Finding the biaxial strain in the (0001) plane at which GaAs (wurtzite) reaches a given density

For GaAs (wurtzite), the density depends on the biaxial strain in the (0001) plane. Using r2SCAN in the unnamed code, we search for the biaxial strain in the (0001) plane that gives 5.51 g/cm³, within 0.02 g/cm³. Consider only -2.4, -1.2, 0, +1.2 and +2.4 %, since runs at any other setting are not possible here.

The run at 0 % returns 5.28 g/cm³. The value so far is too low. Since stretching a crystal usually lowers its density, the next setting is -2.4 %. It gives 5.50 g/cm³. The tolerance is satisfied, and the search is complete.